## Searching crystals of space group P-6m2 that contain tellurium for a chosen density

We have 11 crystals of space group P-6m2 that contain tellurium. We want one with a density of 5.908 g/cm³, give or take 0.100 g/cm³. Each candidate is calculated separately with PBE in VASP. The mean atomic mass does not need to be calculated. The table below gives it for every candidate.

| candidate | mean atomic mass (u) |
|---|---|
| VSnTe3 | 110 |
| HfNbTe4 | 130 |
| HfTeSe5 | 100 |
| Sn2TeS | 99 |
| VMoTe4 | 110 |
| NbMoTe4 | 117 |
| PbTe | 167 |
| ZrIn2Te2 | 115 |
| Sn2Te3Se | 117 |
| Sn2TeO3 | 69 |
| MgZn2TeSe2 | 73 |

The mean atomic mass is a good guide here. For crystals of space group P-6m2 that contain tellurium, earlier results show that a higher mean atomic mass mostly means a higher density. We choose candidates with this in mind.

Let us begin with NbMoTe4. Its density is 6.939 g/cm³.

The result is above what we want. We turn to Sn2TeS, which has a lower mean atomic mass of 99 u. Its calculation gives 5.636 g/cm³.

By a straight line through the last two points, the target lies near 103 u in mean atomic mass. HfTeSe5 (100 u) is nearest and gives 6.454 g/cm³.

This search ends without finding the wanted crystal. The results so far narrow the mean atomic mass down to a range. The search rule narrows it in the same way. That range runs from 99 u to 100 u. No untried candidate has a mean atomic mass inside it. The closest we came was Sn2TeS, at 5.636 g/cm³.